**Finding the biaxial strain in its plane that gives WMoS4 (single layer) the wanted band gap**

Using HSE06 in Quantum ESPRESSO, we look for the biaxial strain in its plane at which the band gap of WMoS4 (single layer) equals 2.153 eV to within 0.020 eV. The crystal structures had been relaxed with LDA before these calculations. Keep in mind that calculations are available only at 0, +0.75, +1.5 and +2.25 %, so the answer has to be one of these settings.

At 0 %, the first calculation yields 2.420 eV. Result of the first run, at an extreme setting: too high. Settings on one side are therefore excluded, and +1.5 % is run next. It gives 2.162 eV. This is within the tolerance, so the search stops here.